The aim is to find the biaxial strain in the (100) plane at which MgWS4 (P2/c) has a volume per atom of 20.3 Å³, to within 0.1 Å³. I use r2SCAN in the unnamed code. Available settings: -4.5, -3, -1.5 and 0 %. Calculations at other settings are not possible.

Starting at 0 %, I get 20.5 Å³. So far the result is too high. Because stretching a crystal usually gives it more volume, the next run used -1.5 %. It gives 20.2 Å³. This result lies within the tolerance of the target, and I stop after two runs. Exactly 20.3 Å³ would lie at roughly -1.00 %, interpolating between runs.